Results of the ionisation energy search over films that contain oxygen

Among 11 films that contain oxygen, I looked for one with an ionisation energy of 3.8 eV, within 0.1 eV, calculating one at a time with PBE in Quantum ESPRESSO. I have listed the mean nearest-neighbour distance for every candidate below, as known from earlier calculations.

```
candidate        crystal structure                    film  mean nearest-neighbour distance (Å)
NaYO2(11-20)                  R-3m                   3.4 Å                               2.1177
ZnSiO3(100)                   C2/m                  11.8 Å                               1.8232
ZnSnO3(0001)                   R-3                  14.3 Å                               2.0158
ScZnInO4(11-20)                R3m                   6.9 Å                               1.9931
TiWO5(100)                  Pmn2_1                   9.5 Å                               1.7862
Na2HgO2(110)                     –  7 Å, Hg at the surface                               2.1420
Y2O3(0001)                    R-3c                  15.2 Å                               2.1983
In2O3(0001)                   R-3c                   9.8 Å                               2.1035
Mg2ZnO3(001)                  Immm                   9.1 Å                               2.0491
Cu3AgO2(0001)                 R-3m                   6.2 Å                               1.9238
CaO(110)                 rock salt                   3.4 Å                               2.1600
```

Among films that contain oxygen, a larger mean nearest-neighbour distance has mostly gone with a lower ionisation energy in earlier results. That steered which candidate I picked next. I started with Cu3AgO2(0001), which gave 5.4 eV. With the result too high, NaYO2(11-20) came next because of its larger mean nearest-neighbour distance (2.1177 Å). It gave 4.3 eV. Since the result was too high, I moved to a crystal with a larger mean nearest-neighbour distance, CaO(110) (2.1600 Å), and got 3.8 eV. So the answer is CaO(110), at 3.8 eV. It took three runs.